We look for a crystal with an effective hole mass of 1.28 mₑ, give or take 0.08 mₑ, among 10 crystals of three elements. The effective hole mass is computed for one candidate after another, with revPBE+D3(BJ) in Quantum ESPRESSO. The table below lists the minimum direct gap for each candidate, taken from earlier calculations.

```
candidate  structure  minimum direct gap (eV)
CdPbI4          P3m1                     2.29
Rb3Ca2Cl7     I4/mmm                     5.40
InAlN2           R3m                     0.88
MgZnO2          R-3m                     2.39
K3Ca2Cl7      I4/mmm                     5.29
GaInN2          P3m1                     0.39
GaB3P4         P-43m                     0.31
SiGeO4          Cmmm                     3.10
MgHgS2           R3m                     0.93
BeHgS2           R3m                     0.87
```

Earlier results for crystals of three elements show that those with a larger minimum direct gap mostly have a larger effective hole mass, which helps choose where to look next.

The first candidate is InAlN2, and its effective hole mass comes out as 0.36 mₑ.

That is too low, so a crystal with a larger minimum direct gap is next: SiGeO4, whose minimum direct gap is 3.10 eV. It gives 1.31 mₑ.

That matches the target of 1.28 mₑ, and the search ends after two runs.